I looked for one of 10 crystals that contain gallium with an elastic constant C44 of 124.25 GPa within 3.00 GPa, calculating the candidates one by one with PBEsol in the unnamed plane-wave code. Earlier calculations already give us the volume per atom for every candidate, listed here:

| candidate | structure | volume per atom (Å³) |
|---|---|---|
| AlGa4As5 | R3m | 22.70 |
| Ba2GaSbO6 | P4/mmm | 13.17 |
| Sc3GaAs4 | P3m1 | 24.32 |
| Ga4B2Sb3As3 | P3m1 | 22.38 |
| Al2GaBiAs2 | P3m1 | 25.63 |
| Y2ScGaN4 | R3m | 12.26 |
| Al2Ga4Sb3P3 | P3m1 | 24.37 |
| NaGaSnS4 | I-4 | 25.47 |
| GaCo | CsCl type | 11.45 |
| Ga3SbAsP | P3m1 | 23.67 |

Past results for crystals that contain gallium show the volume per atom and elastic constant C44 moving in opposite directions for the most part, with a larger volume per atom generally meaning a lower elastic constant C44. That shaped the order of the search.

For Y2ScGaN4, the first candidate, the elastic constant C44 came out as 85.33 GPa.

That is too low, so the next candidate had a smaller volume per atom: GaCo, at 11.45 Å³. It gave 122.98 GPa.

This crystal fits the target, so no further candidates needed checking.